### Tuning the volume per atom of PtSeS (P3m1) through the pressure

This section searches for the pressure at which PtSeS (P3m1) has a volume per atom of 18.55 Å³, within 0.10 Å³. The runs use r2SCAN+D3(BJ) in VASP 6.6.1. At present, the runs are limited to 0, 1.5, 3 and 6 GPa.

Starting at 1.5 GPa gives a value of 18.87 Å³.

The value so far is too high. Since pressure lowers the volume per atom, the next run uses 6 GPa, which gives 17.51 Å³.

By a linear estimate from the last two runs, the target lies at about 2.6 GPa. Running at 3 GPa, the nearest available setting, gives 18.27 Å³.

Between 1.5 GPa and 3 GPa, two neighbouring settings, the results bracket 18.55 Å³, but neither is within the tolerance. 3 GPa is the nearer of the pair and gives 18.27 Å³. Drawing a straight line between the two results suggests that the target would be reached at about 2.3 GPa.